The goal is an in-plane stress of 3.8 GPa for ZnBeO2 (P3m1), within 0.4 GPa. We vary the biaxial strain in the (0001) plane and calculate each setting with PBE in VASP. Only -1.5, -0.75, +0.75 and +1.5 % are available as settings for the runs.

We start at -1.5 % and get -4.1 GPa. With the value too low, we turn to +0.75 %, because more stretching needs more tensile stress. This run gives 1.9 GPa. From the last two runs, a linear estimate gives about +1.46 %. The nearest setting we can use is +1.5 %, and it gives 3.7 GPa. The result falls within the tolerance, and we stop after three runs.